Our goal is a crystal with a minimum direct gap of 2.24 eV, within 0.06 eV, chosen from 14 crystals of space group R-3m that contain nitrogen. The calculations use PBEsol in FLEUR, and we run them for one candidate at a time.

The table below lists the mean atomic mass of each candidate, which is already known:

| candidate | mean atomic mass (u) |
|---|---|
| ScAlIn2N4 | 44.7 |
| ScAl2InN4 | 33.7 |
| ScAl2GaN4 | 28.1 |
| YInN2 | 57.9 |
| InAlN2 | 42.5 |
| Y2Al3N5 | 32.9 |
| Sr2HN | 47.6 |
| Si3Ge3N8 | 29.6 |
| Y2Sc2InN5 | 45.3 |
| MgGeN2 | 31.2 |
| Ba2HN | 72.4 |
| ScAlN2 | 25.0 |
| Ca2HN | 23.8 |
| NaTaN2 | 58.0 |

Let us use what is already known about crystals of space group R-3m that contain nitrogen. For these crystals, earlier results show that a higher mean atomic mass mostly comes with a smaller minimum direct gap, and this helps us decide which candidate to try. Our first choice is Ba2HN, and the calculation gives 1.27 eV. Too low. So the next pick has a lower mean atomic mass. ScAlIn2N4, with 44.7 u, gives 1.78 eV. Too low, so next comes MgGeN2 with a lower mean atomic mass of 31.2 u, giving 2.83 eV. If we draw a straight line through the last two results, it reaches the target at a mean atomic mass of roughly 38.8 u. The closest remaining candidate is InAlN2 (42.5 u), which gives 2.28 eV. This lies close enough to 2.24 eV, so the search ends with this crystal after four runs.